For K4ZnP2 (C222_1), which biaxial strain in the (001) plane gives a band gap of 1.228 eV within 0.010 eV? Calculations with TPSS in VASP answer this. All geometries come from a prior relaxation with r2SCAN. The calculations cover 0, +1.5, +3 and +4.5 %. No other settings are available.

At +1.5 %, the first calculation gives 1.304 eV. Above target. We try +4.5 % to learn which way to move. It gives 1.157 eV. By a straight line through the last two results, the target lies at about +3.1 %. Closest setting: +3 %. It gives 1.231 eV. This is within the tolerance. The search ends after three runs.